**On the share of Ta replaced by Zr required for a prescribed density of states near the Fermi level of Ta2NbCN2 (Amm2)**

We determine the share of Ta replaced by Zr at which the density of states near the Fermi level of Ta2NbCN2 (Amm2) reaches 0.236 states/eV per atom to within 0.005 states/eV per atom, using PBEsol calculations performed with Quantum ESPRESSO. Runs could be performed exclusively at 0, 8.33, 12.5 and 25 %, and no intermediate settings were considered.

An initial calculation at 8.33 % yields 0.267 states/eV per atom.

The first value is above the target, and a single point cannot show the trend. A run at 0 % therefore follows, giving 0.237 states/eV per atom.

This value lies within the tolerance, and the search therefore ends after two runs.